Finding the strain along [001] under uniaxial stress that gives GeSn3Pb4 (P2) the wanted mean nearest-neighbour distance

Using r2SCAN in VASP, we look for the strain along [001] under uniaxial stress at which the mean nearest-neighbour distance of GeSn3Pb4 (P2) equals 2.8036 Å to within 0.0005 Å. Keep in mind that calculations are available only at -2, -1, 0, +1 and +2 %, so the answer has to be one of these settings.

The calculation at 0 % comes out at 2.8063 Å. So far the result is too high. Recall that stretching a crystal usually moves its atoms apart. Following that, we try −2 % next and obtain 2.8016 Å. A linear estimate from the last two points puts the target near −1.1 %. We take the closest setting, −1 %, and obtain 2.8038 Å. That is close enough to the target of 2.8036 Å, and the search ends after three runs.